Searching crystals of two elements for a target minimum direct gap

Which of 13 crystals of two elements has a minimum direct gap of 8.59 eV, within 0.30 eV? The minimum direct gap is calculated for one candidate at a time with TASK in VASP 6.6.1. Each crystal structure had been relaxed with r2SCAN beforehand.

For every candidate, the mean atomic mass is known in advance:

```
candidate           mean atomic mass (u)
HgO2 (Pa-3)                        77.53
ZrO2 (P4_2/nmc)                    41.07
InSb (wurtzite)                   118.29
MgO (rock salt)                    20.15
Ta2O5 (Pmmn)                       63.13
BiO2 (C2/c)                        80.33
MgTe (zinc blende)                 75.95
PtO2 (Pnnm)                        75.69
ZnSe (wurtzite)                    72.18
ZrO2 (Pbcn)                        41.07
SiGe (zinc blende)                 50.36
SiO2 (Fd-3m)                       20.03
SiS2 (P3_221)                      30.74
```

Among crystals of two elements, a higher mean atomic mass has mostly gone with a smaller minimum direct gap in earlier results, and the search uses this. First comes MgTe, whose minimum direct gap is 4.69 eV. Too low. The next candidate should have a lower mean atomic mass, so we take SiS2 (30.74 u). Its result is 3.68 eV. Contrary to the expectation from its mean atomic mass, SiS2 is further from the target. We continue with this in mind. Since the value falls short of the target, SiO2 follows, with a lower mean atomic mass of 20.03 u. It yields 8.43 eV. This crystal is therefore the one sought, and the search ends after three runs.